I am looking for a crystal among 10 crystals that contain indium whose band gap is 1.334 eV, within 0.070 eV. Each candidate is calculated in turn with PBEsol in VASP. The crystal structures had been relaxed with r2SCAN before these calculations. Each candidate's mean atomic mass is already available and appears in the table below.

| candidate | mean atomic mass (u) |
|---|---|
| InAg6Sn (Pmm2) | 110.1 |
| AlIn5SbAs3N2 (P1) | 81.3 |
| LuInO3 (R-3c) | 67.6 |
| Sc2AlIn3N6 (Pmmm) | 45.4 |
| GaIn2S3 (Immm) | 65.9 |
| Y2Sc3Al2InN8 (Pmm2) | 37.1 |
| ZrIn2PbO6 (R32) | 62.4 |
| InP3O9 (Cc) | 27.1 |
| Ga5InP6 (Cm) | 54.1 |
| AlGa3In2Sb6 (P3m1) | 99.7 |

Earlier results for crystals that contain indium show that those with a higher mean atomic mass mostly have a smaller band gap. This guides the choice of the next candidate.

ZrIn2PbO6 is calculated first and gives 1.805 eV. The result is above the target. I turn to a crystal with a higher mean atomic mass, LuInO3 (67.6 u), which gives 1.349 eV. The search is complete after two runs, since this crystal is the one that was looked for.